Goal: among 9 crystals of space group I-4m2, find one with a maximum zone-centre phonon frequency without LO shift of 1011 cm⁻¹, within 20 cm⁻¹. Maximum zone-centre phonon frequency without LO shift is calculated one candidate at a time with PBE in GPAW 26.7.0. Mean nearest-neighbour distance of the candidates, from earlier calculations:

| candidate | mean nearest-neighbour distance (Å) |
|---|---|
| NbAl2Ni | 2.6908 |
| Sc2GeTe4 | 2.9108 |
| Sc2GeS4 | 2.5569 |
| LaTaSi2O8 | 1.7624 |
| ScTaO4 | 2.0060 |
| RbZn2AsS | 2.5149 |
| In2TlP3 | 2.5880 |
| Si5Sn | 2.4247 |
| Sc2GeSe4 | 2.6883 |

For crystals of space group I-4m2, a larger mean nearest-neighbour distance has mostly gone with a lower maximum zone-centre phonon frequency without LO shift in earlier results. That trend steers the selection. Run 1, In2TlP3: 303 cm⁻¹. This lies below the target. A crystal with a smaller mean nearest-neighbour distance is tried next: LaTaSi2O8, at 1.7624 Å. The result is 1010 cm⁻¹. The result is close enough to 1011 cm⁻¹, so this crystal is the one. Search finished.